We seek the biaxial strain in its plane at which MoSe2 (single layer) has a mean nearest-neighbour distance of 2.567 Å, to within 0.001 Å. The answer comes from GFN1-xTB calculations run in tblite. Runs can be carried out at -1, -0.5, 0, +0.5 and +1 %, and at no other setting.

The initial run is made at 0 % and gives 2.572 Å.

So far the value is too high. The relevant fact is that stretching a crystal usually moves its atoms apart. Accordingly, -0.5 % is tried next. Its result is 2.567 Å.

This result is within the tolerance. No further run is needed.